### Selecting among crystals that contain sulfur by effective hole mass

The question to be answered is which of 14 crystals that contain sulfur has an effective hole mass of 0.50 mₑ, within 0.10 mₑ. The effective hole mass is calculated for one candidate at a time with HSE06+D3(BJ) in the unnamed code. Earlier calculations provide the band gap for every candidate, as given in the following table.

| candidate | structure | band gap (eV) |
|---|---|---|
| SiGeS4 | I4_1/a | 2.28 |
| Ga2Se2S3 | C2/m | 1.64 |
| Ga2S5 | C2/m | 2.11 |
| Sn3SeS5 | R3 | 1.97 |
| Hf3SeS5 | R3 | 1.45 |
| Sn4TeS7 | Fmm2 | 1.11 |
| HC5SIO | P2_1/c | 1.78 |
| SeC2S2N2 | Pnma | 3.31 |
| Ga4SeS3 | Cm | 2.03 |
| Ga2SeS4 | C2/m | 2.26 |
| C4S3Cl4 | P-1 | 3.04 |
| Si3GeS8 | I-42m | 2.36 |
| Ga2Se3S2 | Cm | 1.58 |
| C4S3Br4 | P-1 | 2.50 |

Earlier results for crystals that contain sulfur show that those with a larger band gap mostly have a larger effective hole mass. This is used to guide the choice of the next candidate.

The first candidate is SiGeS4, and its effective hole mass is found to be 0.90 mₑ. A value above the target calls for a crystal with a smaller band gap. The choice falls on Ga4SeS3 (2.03 eV), which yields 0.39 mₑ. A straight line through the last two results puts the target at a band gap of about 2.08 eV. Of the remaining candidates, Ga2S5 comes nearest (2.11 eV), and it gives 0.45 mₑ. This crystal meets the target within the tolerance, and no further candidates are examined after three runs.